### Strain normal to the plane of BaZrO3 (cubic perovskite) as a function of biaxial strain in the (111) plane

For BaZrO3 (cubic perovskite), we look for the biaxial strain in the (111) plane that gives a strain normal to the plane of -0.7 % within 0.1 %. The strain normal to the plane is calculated with PBE, using VASP 6.6.1. The available settings are -2, -1, +1 and +2 %. Values between them cannot be run.

Starting at -1 %, the calculation gives 0.7 %. At this point the result is too high. It is known that a crystal that is stretched in a plane usually gets thinner across it. Applying this, the next setting is +1 %, and the run gives -0.7 %. This is within the tolerance, so the search ends.